Task: find which of 13 crystals of space group P2_1/m has a minimum direct gap of 2.55 eV, within 0.20 eV. The minimum direct gap is calculated for one candidate at a time with r2SCAN in the unnamed code.

Earlier calculations give the formation energy of each candidate:

| candidate | formation energy (eV/atom) |
|---|---|
| YAl2N3 | -1.397 |
| Ba2ZnAsN | -0.941 |
| Sc2Si2O7 | -3.383 |
| Th2BrN2Cl | -2.367 |
| SiGeSn2 | 0.074 |
| Si2CN4 | -0.521 |
| In6S7 | -0.727 |
| PbSO3 | -1.406 |
| TaNbO5 | -2.976 |
| YGa2N3 | -0.739 |
| YSc2N3 | -2.071 |
| TiSnO3 | -2.501 |
| SrTiO3 | -3.376 |

For crystals of space group P2_1/m, the minimum direct gap is mostly smaller where the formation energy is higher, according to earlier results. The next candidate is chosen on this basis.

1. YAl2N3 comes first and gives 1.98 eV.
2. This is too low, so the next candidate has a lower formation energy: YSc2N3, with -2.071 eV/atom. It gives 0.41 eV.
3. The result for YSc2N3 moved away from the target, against the rule of thumb, so formation energy is not all that counts. The search continues. Since the value is too low, the next candidate is Sc2Si2O7, whose formation energy is lower (-3.383 eV/atom). Result: 5.14 eV.
4. From a straight line through the last two runs, the target lies near a formation energy of -2.665 eV/atom. TiSnO3 (-2.501 eV/atom) is nearest among the rest and gives 2.48 eV.

The target is met by TiSnO3 with 2.48 eV, after four runs.